This section determines the biaxial strain in the (001) plane at which the mean nearest-neighbour distance of TaNb3N4 (Pmm2) equals 2.1559 Å to within 0.0020 Å, using PET-OMAD-S calculations in UPET. The available runs are restricted to -3, -2, -1 and 0 %, and no intermediate settings can be computed.

At 0 %, the first calculation yields 2.1883 Å. The current value is too high. It is known that stretching a crystal usually moves its atoms apart. The search therefore moves to −1 %, which yields 2.1786 Å.

The straight line through the two most recent results meets the target at roughly −3.3 %. At −3 %, the nearest setting that can be used, the calculation gives 2.1546 Å. The result is within the tolerance, so the search is complete after three runs.